A survey of crystals of space group P6_3mc that contain nitrogen for a target minimum direct gap

There are 10 crystals of space group P6_3mc that contain nitrogen to choose from, and the aim is a minimum direct gap of 2.543 eV, within 0.100 eV. Each candidate's minimum direct gap is computed separately at the HSE06@PBE level in GPAW. The calculations start from structures that had been relaxed with PBEsol. The table below gives the mean atomic mass of each candidate, which is known in advance.

```
candidate	mean atomic mass (u)
Al2GaN3	27.62
Al2InN3	35.13
Al5C3N	20.55
Ga5C3N	44.30
Al2BN3	17.80
AlGa2N3	34.74
GaInN2	53.14
Al3InN4	31.47
NaSnN	51.90
In2BN3	47.08
```

In earlier results for crystals of space group P6_3mc that contain nitrogen, the mean atomic masses and minimum direct gaps have mostly moved in opposite directions, a higher mean atomic mass usually meaning a smaller minimum direct gap. The selection follows this pattern.

We begin with NaSnN, which gives 2.208 eV.

The next candidate, In2BN3, has a lower mean atomic mass, namely 47.08 u, since the last result was too low. Its value is 1.384 eV.

With In2BN3, the value has moved in the wrong direction, so factors other than the mean atomic mass must play a part. The search goes on. The next candidate, Al2InN3, has a lower mean atomic mass, namely 35.13 u, since the last result was too low. Its value is 2.444 eV.

The target of 2.543 eV is matched to within the tolerance, and the search among the crystals stops here.